The aim is to find, among 10 crystals that contain boron, a crystal whose effective electron mass is 0.26 mₑ, to within 0.01 mₑ. Candidates are calculated one after the other using PBEsol in VASP. Here are the candidates together with their minimum direct gap, as found in earlier calculations.

```
candidate   structure  minimum direct gap (eV)
GaIn4BP6           Cm                    0.415
B3Sb2P           P3m1                    0.941
GaInB2N4         P2/m                    2.216
AgSiBO4           I-4                    2.900
Sr2BIN2          R-3m                    2.958
Sc2In3B3N8         Pm                    0.913
Al5B2N7           R3m                    3.691
AlGa4BN6         P3m1                    2.430
ScGaInBN4        P2/m                    1.657
GaBO3            R-3c                    4.160
```

The choice here is guided by earlier results for crystals that contain boron, where a larger minimum direct gap has mostly come with a larger effective electron mass.

A first calculation for B3Sb2P yields an effective electron mass of 0.36 mₑ.

That is above the target. Next comes GaIn4BP6, with a smaller minimum direct gap of 0.415 eV, and it gives 0.14 mₑ.

A straight line through the last two results puts the target at a minimum direct gap of about 0.702 eV. Of the candidates left, Sc2In3B3N8 comes nearest, at 0.913 eV, and gives 0.25 mₑ.

This crystal is within the tolerance, and the search is complete.